Using HSEsol in the unnamed code, we calculate the minimum direct gap of 10 crystals that contain oxygen one by one until one reaches 5.179 eV within 0.200 eV. Before these calculations, all structures had been relaxed with LDA.

Known mean atomic masses of the candidates:

```
candidate  structure  mean atomic mass (u)
HfSiGe2O8       Cmm2                  40.0
CO2           P6_422                  14.7
ZnBe5O6           Cm                  17.2
Al2O3           R-3c                  20.4
MgSiO3           R-3                  20.1
Be5CdO6           Cm                  21.1
ScAlGa2O6         Cm                  30.7
TiSiO4         P-6m2                  23.3
RbVCrO6         Imma                  31.6
ZrSiGe2O8       Cmm2                  32.7
```

The choice is guided by earlier results for crystals that contain oxygen: there, a higher mean atomic mass mostly means a smaller minimum direct gap.

CO2 comes first and gives 8.717 eV. Too high. We move to a higher mean atomic mass and take ScAlGa2O6 (30.7 u), which gives 5.300 eV. The target of 5.179 eV is met, and the search ends with this crystal.